We searched 10 crystals that contain cobalt for a Debye temperature of 423.82 K within 6.00 K, calculating one candidate at a time with PBE in the unnamed plane-wave code.

The known mean atomic mass of each candidate:

```json
[
  {"candidate": "Ti4Co4Sb3As", "structure": "P-43m", "mean atomic mass (u)": 72.28},
  {"candidate": "CrCo2Si", "structure": "Heusler", "mean atomic mass (u)": 49.49},
  {"candidate": "YCoO3", "structure": "Pnma", "mean atomic mass (u)": 39.17},
  {"candidate": "Al2FeCo", "structure": "Heusler", "mean atomic mass (u)": 42.19},
  {"candidate": "FeCo2Ni", "structure": "P4/mmm", "mean atomic mass (u)": 58.10},
  {"candidate": "Co2Au", "structure": "I4/mmm", "mean atomic mass (u)": 104.95},
  {"candidate": "Al6CoNi3Ru2", "structure": "Cmmm", "mean atomic mass (u)": 49.92},
  {"candidate": "YCoO3", "structure": "cubic perovskite", "mean atomic mass (u)": 39.17},
  {"candidate": "Y2Al8Co", "structure": "P4/mmm", "mean atomic mass (u)": 41.15},
  {"candidate": "Mn2CoSi", "structure": "F-43m", "mean atomic mass (u)": 49.22}
]
```

Earlier results show that, for crystals that contain cobalt, the Debye temperature is mostly lower when the mean atomic mass is higher. This guides which candidate comes next.

1. The first candidate is Y2Al8Co, with a Debye temperature of 526.29 K.
2. Since the value is too high, we pick FeCo2Ni with its higher mean atomic mass (58.10 u) and obtain 487.30 K.
3. Above the target, hence Ti4Co4Sb3As next, whose mean atomic mass of 72.28 u is higher. Result: 426.82 K.

The result is within tolerance, so this is the crystal sought, and the search ends after three runs.